Finding the biaxial strain in the (001) plane that gives IrO2 (rutile) a chosen electron mean free path at 300 K

The aim is to find the biaxial strain in the (001) plane that brings the electron mean free path at 300 K of IrO2 (rutile) to 13.97 nm, to within 0.10 nm. Calculations use PBEsol in the unnamed plane-wave code. Runs can only be done at 0, +0.8, +1.6 and +2.4 %.

First, at 0 %: 16.30 nm. Starting from an extreme setting left just one direction open once the first value proved too high. Next in line is +1.6 %, which yields 14.76 nm.

Drawing a straight line through the last two points puts the target near +2.42 %. We run the closest available setting, +2.4 %, and get 13.92 nm. The target of 13.97 nm is thus met within the tolerance after three runs.